Using optB86b-vdW in VASP 6.6.1, we look for the share of Al replaced by Sn that brings the lattice parameter a of Al2Cu (I4/mcm) to 6.1612 Å, within 0.0300 Å. Only the settings 0, 25, 50, 75 and 100 % are available for runs.

We start at 50 %, which gives 6.3487 Å. That is too high, and a single run does not show which way to go, so a second run is made at 75 %. It gives 6.5276 Å. Drawing a straight line through the last two results puts the target at roughly 24 %. We therefore run at 25 %, the closest setting available, and get 6.1646 Å. With 6.1646 Å at 25 %, the target of 6.1612 Å is met, after three runs in total.